# Which of the crystals that contain iodine reaches a wanted volume per atom

I look among 11 crystals that contain iodine for one with a volume per atom of 47.1 Å³ within 1.0 Å³, calculating each candidate in turn with SCAN in VASP.

The mean atomic mass of each candidate is already known and is listed below.

```
candidate                  mean atomic mass (u)
CsSnI3 (cubic perovskite)                 126.5
Mg2AsI (R3m)                               62.6
Sn2SbI (P3m1)                             121.5
CsGeI2Br (P4/mmm)                         107.8
KAgI2 (P-3m1)                             100.2
InI (zinc blende)                         120.9
LiI (NiAs type)                            66.9
Cs3RbI4 (Im-3m)                           124.0
Ca2SbI (P3m1)                              82.2
InI (P6_3/mmc)                            120.9
AlAuAsI (R3m)                             106.4
```

For crystals that contain iodine, a higher mean atomic mass has mostly gone with a larger volume per atom in earlier results, and this guided my choice. I start with Ca2SbI, whose volume per atom comes out at 39.1 Å³. The last result falls short, so I turn to AlAuAsI, whose mean atomic mass of 106.4 u is higher. This gives 27.3 Å³. Contrary to the rule of thumb, AlAuAsI took the value further from the target. The mean atomic mass clearly does not decide everything, and I go on. To bring the value up, I pick CsSnI3, with a higher mean atomic mass (126.5 u), and get 48.2 Å³. From a straight line through the last two points, the target should lie at a mean atomic mass of about 125.4 u. Among the remaining crystals, Cs3RbI4 at 124.0 u is closest. It gives 47.3 Å³. This is the crystal I was looking for.